### Finding the biaxial strain in its plane that sets the density of states near the Fermi level of VCl3 (single layer)

Here the biaxial strain in its plane is varied until the density of states near the Fermi level of VCl3 (single layer) lies within 0.009 states/eV per atom of 0.924 states/eV per atom. Every run uses LDA and the program Quantum ESPRESSO. It should be borne in mind that the atomic positions and cell shapes come from a prior relaxation with PBE. The calculations can be carried out only at the following settings: -1.2, 0, +1.2 and +2.4 %.

We begin at 0 % and obtain 0.992 states/eV per atom. Since the result is too high and its trend is not yet known, a second calculation is carried out at +2.4 %, giving 0.867 states/eV per atom.

From a linear estimate, about +1.3 % should hit the target. The closest available setting is +1.2 %, and its result is 0.929 states/eV per atom. We are within the tolerance, so the search is complete.